Target: a maximum zone-centre phonon frequency without LO shift of 278.8 cm⁻¹, within 20.0 cm⁻¹, among 12 crystals that contain scandium. Each candidate is calculated in turn with PET-MAD-S 1.6 in UPET.

Known in advance for all candidates is the mean atomic mass, given in the following table.

```
candidate	structure	mean atomic mass (u)
RbScF4	P4/mbm	34.40
Y2ScInN4	P2/m	49.20
Sc3Al2N5	C2/m	25.89
ScIrSb	P-62m	119.65
ScGaAsN	P3m1	50.90
ScAl2GaN4	P4mm	28.08
LaSc3	Fm-3m	68.44
Sc4Te2Se	R-3m	73.43
Sc6InN7	R-3m	34.47
YSc2AlN4	I4/mmm	32.73
ScCuTe2	I-42d	90.93
Sc3InN	Pm-3m	52.74
```

Among crystals that contain scandium, a higher mean atomic mass has mostly gone with a lower maximum zone-centre phonon frequency without LO shift in earlier results. The choice is guided by this.

1. First candidate: YSc2AlN4. Result: 549.3 cm⁻¹.
2. The result is too high, so a crystal with a higher mean atomic mass is taken next: LaSc3, with 68.44 u. It gives 169.3 cm⁻¹.
3. From a straight line through the two latest results, a mean atomic mass of about 58.15 u is expected to meet the target. Sc3InN, with 52.74 u, is nearest among the remaining ones. Result: 452.4 cm⁻¹.

No crystal was found after three runs. A mean atomic mass between 52.74 u and 68.44 u is indicated by the results and by the rule that guided the search. No untried candidate lies in this interval. The nearest value obtained was 169.3 cm⁻¹, for LaSc3.